**Selecting from crystals of space group I2_12_12_1 that contain carbon by volume per atom**

Task: find which of 10 crystals of space group I2_12_12_1 that contain carbon had a volume per atom of 11.13 Å³, within 0.40 Å³. The volume per atom was calculated with PBEsol in VASP, one candidate at a time.

Listed below is the mean atomic mass of each candidate, known in advance.

```
candidate  mean atomic mass (u)
BeSiCO                     16.3
ZnGeSeC                    57.2
GeSn2C                     80.5
MgSnSeC                    58.5
Si2GeC                     35.2
SiC                        20.0
SiGePbC                    80.0
CdCO                       46.8
BeSnTeC                    66.8
MgZnC2N4                   21.2
```

Guide for the choice: in earlier results for crystals of space group I2_12_12_1 that contain carbon, those with a higher mean atomic mass mostly also had a larger volume per atom.

A first calculation on CdCO gave a volume per atom of 17.26 Å³.

Above target, so the search went to BeSiCO, whose mean atomic mass of 16.3 u is lower. Result: 9.10 Å³.

From a straight line through the last two points, the target lay at a mean atomic mass of about 23.9 u. MgZnC2N4, at 21.2 u, was the closest match left, and it gave 13.46 Å³.

A straight line through the last two results put the target at a mean atomic mass of about 18.6 u. Of those left, SiC came nearest (20.0 u) and gave 10.85 Å³.

That matched the target of 11.13 Å³ within the tolerance, and the search among crystals stopped here.